Finding the pressure that gives BiFeO3 (R3c) a chosen lattice parameter a

This search uses PET-OMat-S in UPET 0.3.1 to find the pressure at which BiFeO3 (R3c) reaches a lattice parameter a of 5.364 Å within 0.008 Å. The available settings are 0, 5, 10, 15 and 20 GPa. Any answer therefore has to be one of these values.

The first run, at 0 GPa, gives 5.636 Å. The result so far is too high. Since pressure usually shortens the lattice parameters, the next setting should lie on the side that corrects this, so we ran 10 GPa, which gave 5.536 Å. The last step went the right way, but not far enough, so we go further, to 15 GPa. This gives 5.387 Å. We moved in the right direction but stopped short of the target. Going on to 20 GPa gives 5.366 Å. That is what we were looking for. The run at 20 GPa gives 5.366 Å, and the search is finished after four runs.

The table below lists every run described above, in the order in which it was made.

```json
[
  {"pressure (GPa)": 0, "a (Å)": 5.636},
  {"pressure (GPa)": 10, "a (Å)": 5.536},
  {"pressure (GPa)": 15, "a (Å)": 5.387},
  {"pressure (GPa)": 20, "a (Å)": 5.366}
]
```